Here we look for a biaxial strain in the (001) plane that brings the minimum direct gap of PbTiO3 (P4mm) to 3.5 eV. The tolerance is 0.1 eV. The runs use GLLB-SC in GPAW. The structures used here come from an earlier relaxation with PBEsol. Only a fixed set of settings can be run: -1, 0, +1 and +2 %.

Our first setting is −1 %. It gives 4.0 eV. Since the first setting was at the end of the list and gave a value that is too high, the remaining settings all lie on one side. We take 0 %. The result is 3.7 eV. A straight line through the last two points meets the target at roughly +0.7 %. So we try +1 % next. The result is 3.5 eV. At +1 %, the value is 3.5 eV. That meets the target of 3.5 eV. It took three runs.